### Finding the biaxial strain in the (0001) plane that gives GaN (wurtzite) a chosen maximum zone-centre phonon frequency without LO shift

The question is which biaxial strain in the (0001) plane brings the maximum zone-centre phonon frequency without LO shift of GaN (wurtzite) to 653.9 cm⁻¹, within 1.0 cm⁻¹. Calculations with PBE in VASP 6.6.1 answer it. The available settings are 0, +1, +2 and +3 %. No others can be run.

The first run, at +3 %, gives 633.0 cm⁻¹. The first setting lay at the edge of the range. The resulting value was too low. The search could only continue in one direction. It continued with +2 %. The value there is 639.2 cm⁻¹. A straight line through the last two results points to roughly −0.4 %. The next run uses 0 %, the nearest setting. It yields 653.5 cm⁻¹. The value falls inside the tolerance. The search took three runs in all.

Below is the full list of runs, from first to last.

```
strain (%),"max. phonon at Γ, no LO shift (cm⁻¹)"
3,633.0
2,639.2
0,653.5
```